Which of the crystals that contain selenium has the wanted band gap

We searched 11 crystals that contain selenium for one with a band gap of 2.7 eV, within 0.1 eV, computing the band gap of each candidate in turn with mBEEF in VASP 6.6.1. All structures were relaxed with HSE06+D3 before these calculations.

The candidates and their known mean atomic mass are as follows.

```json
[
  {"candidate": "InSe", "structure": "P6_3/mmc", "mean atomic mass (u)": 97},
  {"candidate": "Se2C", "structure": "Pnma", "mean atomic mass (u)": 57},
  {"candidate": "WMoSe4", "structure": "Amm2", "mean atomic mass (u)": 99},
  {"candidate": "InSe", "structure": "P-6m2", "mean atomic mass (u)": 97},
  {"candidate": "H3SeC4", "structure": "P2_1/c", "mean atomic mass (u)": 16},
  {"candidate": "HfSe2", "structure": "CdI2 type", "mean atomic mass (u)": 112},
  {"candidate": "H2SeC4N", "structure": "P2_1/c", "mean atomic mass (u)": 18},
  {"candidate": "MgAsSe3", "structure": "R-3", "mean atomic mass (u)": 67},
  {"candidate": "WMoSe4", "structure": "P-6m2", "mean atomic mass (u)": 99},
  {"candidate": "WMoSe4", "structure": "Pm", "mean atomic mass (u)": 99},
  {"candidate": "Mo4Se7S", "structure": "R3m", "mean atomic mass (u)": 81}
]
```

For crystals that contain selenium, earlier results show a smaller band gap mostly where the mean atomic mass is higher, so this trend guides the search. The search began with H2SeC4N, with a result of 3.2 eV. Too high, so a higher mean atomic mass was needed next. Se2C, with a mean atomic mass of 57 u, yields 2.7 eV. The result falls within the tolerance, so this is the crystal the search was looking for.